The target is a mean nearest-neighbour distance of 2.6583 Å for NbAlRu6 (P4/mmm), with a tolerance of 0.0010 Å. The biaxial strain in the (001) plane is varied, and each setting is calculated with PBEsol in Quantum ESPRESSO. Only the values 0, +1.2, +2.4 and +3.6 % can be sampled in the calculations.

The starting point is +1.2 %. It gives 2.6752 Å. This is too high. One run does not show which way to go, so a second run is made at +2.4 %. It gives 2.6677 Å. The last two runs, joined by a straight line, point to about +3.9 %. At +3.6 %, the nearest available setting, the result is 2.6576 Å. This meets the target of 2.6583 Å within the tolerance. The search ends.